You wanted to know which of the 11 crystals that contain zinc has a minimum direct gap of 1.4 eV, within 0.1 eV. Since the minimum direct gap has to be calculated for one candidate at a time, I ran them one after another with PBEsol in SIESTA. From earlier calculations, the mean nearest-neighbour distance of each candidate is already known, as the table below shows.

| candidate | structure | mean nearest-neighbour distance (Å) |
|---|---|---|
| K4ZnAs2 | R-3m | 2.90 |
| ZrZnSb2 | R3m | 2.70 |
| ZnCd3SeS3 | R3m | 2.41 |
| TiZnBr6 | R-3 | 2.52 |
| ZnCdCl4 | I-4 | 2.33 |
| Zn3CdSe4 | Pm | 2.48 |
| Na2Zn2O3 | P2_1/c | 2.05 |
| MgZn2Be2O5 | Cm | 1.77 |
| MgZn3O4 | Cm | 1.97 |
| ZnCd3S4 | P-43m | 2.43 |
| CaZnO2 | P-4m2 | 2.07 |

Among crystals that contain zinc, a larger mean nearest-neighbour distance has mostly gone with a smaller minimum direct gap in earlier results, which helped decide which candidate to try.

My first choice was Zn3CdSe4, and its minimum direct gap turned out to be 1.1 eV. Being too low, the result pointed to a crystal with a smaller mean nearest-neighbour distance. That was ZnCdCl4, at 2.33 Å, with a result of 3.5 eV. From a straight line through the last two results I estimated a mean nearest-neighbour distance of about 2.46 Å, and ZnCd3S4, at 2.43 Å, was the closest one still untried. Its result was 1.4 eV. That makes this crystal the one being looked for, and the search stops here.